Target: a shear modulus of 79.23 GPa, within 5.00 GPa, among 16 crystals that contain rhenium. Candidates are calculated one at a time with r2SCAN in the unnamed code. Previously calculated mean nearest-neighbour distances of the candidates are as follows.

| candidate | structure | mean nearest-neighbour distance (Å) |
|---|---|---|
| Re2W3 | R-3m | 2.69 |
| CdRe3Ge2 | P6/mmm | 2.63 |
| Mn2CdReGe2 | Cccm | 2.58 |
| LiRePb2O6 | Fm-3m | 2.08 |
| ReO3 | ReO3 type | 1.87 |
| MnCd2Re5Ge4 | Cmmm | 2.61 |
| Re2SiGe | P2_1 | 2.42 |
| HgReO3 | cubic perovskite | 2.12 |
| ReW3 | P4_2/mmc | 2.58 |
| Mn3Cd2Re3Ge4 | Cmmm | 2.58 |
| ReTeS | F-43m | 2.49 |
| ReGe2 | I4/mmm | 2.68 |
| Ta2Re3 | R-3m | 2.73 |
| Ba2LiReO6 | Fm-3m | 2.11 |
| CrReO4 | P-43m | 1.81 |
| Fe7RhRe4Si4 | P-43m | 2.47 |

For crystals that contain rhenium, earlier results indicate that mean nearest-neighbour distances and shear moduli mostly rise together. Candidates are chosen accordingly. The first candidate is Mn3Cd2Re3Ge4, with a shear modulus of 64.76 GPa. Below target. ReGe2, whose mean nearest-neighbour distance is larger at 2.68 Å, gives 96.04 GPa. From a straight line through the last two points, the target corresponds to a mean nearest-neighbour distance of about 2.63 Å. CdRe3Ge2, at 2.63 Å, comes nearest among those left and yields 86.48 GPa. Too high. Next is MnCd2Re5Ge4, with the smaller mean nearest-neighbour distance of 2.61 Å, giving 83.46 GPa. With a target of 79.23 GPa, this crystal meets the criterion, and no further crystals are needed.